At which pressure does the lattice parameter c of HfSn2Pb3O9 (P4/mmm) reach 12.1212 Å? We allow a tolerance of 0.0100 Å and find the answer with PBE calculations in VASP. Only the following settings are open to us for calculations: 0, 2.5, 5 and 10 GPa. Any answer must come from one of these.

Our first calculation is at 0 GPa, and the result is 12.3518 Å. The value so far is too high. We know that pressure usually shortens the lattice parameters, so the next setting should lie on the side this points to. We try 2.5 GPa, which gives 12.2886 Å. A linear estimate from the last two runs puts the target at about 9.1 GPa. The nearest setting we can use is 10 GPa, which gives 12.1234 Å. This run, at 10 GPa, gives 12.1234 Å and so meets the target. We are done after three runs.

Here is a summary of each run in this example, in the same order as they were carried out.

```
pressure (GPa),c (Å)
0,12.3518
2.5,12.2886
10,12.1234
```